Problem: find the strain along [0001] under uniaxial stress for which the density of ZnTe (wurtzite) is 5.67 g/cm³, within 0.01 g/cm³. Method: calculations with r2SCAN, carried out in VASP. Calculations can only be carried out at the following settings: -3, -2, -1 and 0 %.

The search begins with a run at 0 %, which gives 5.61 g/cm³. It is known that stretching a crystal usually lowers its density. Since the value so far is too low, this points the search toward −1 %, and that setting gives 5.64 g/cm³.

A linear estimate based on the last two runs gives about −2.0 %. Running at the nearest setting, −2 %, yields 5.67 g/cm³. This meets the target of 5.67 g/cm³ within the tolerance, and the search ends.